The search concerned Ti2AlW2C3 (P3m1): at which strain along [0001] under uniaxial stress would its mean nearest-neighbour distance be 2.2085 Å, within 0.0008 Å? It was carried out with r2SCAN in VASP 6.6.1. Only the settings -2, -1, 0, +1 and +2 % were open to calculation.

The value obtained in the first run, at 0 %, was 2.2107 Å.

The value obtained so far was too high. Since stretching a crystal usually moves its atoms apart, the next run used -2 %, which gave 2.2034 Å.

A straight line through the two most recent runs met the target at roughly -0.6 %. Since -1 % was the nearest available setting, it was taken next. It gave 2.2069 Å.

Neither of the neighbouring settings -1 % and 0 % gave a result within the tolerance, although the target of 2.2085 Å lay between them. Of the two, -1 % was closer, with 2.2069 Å. By a straight line between the results, the target corresponded to about -0.6 %.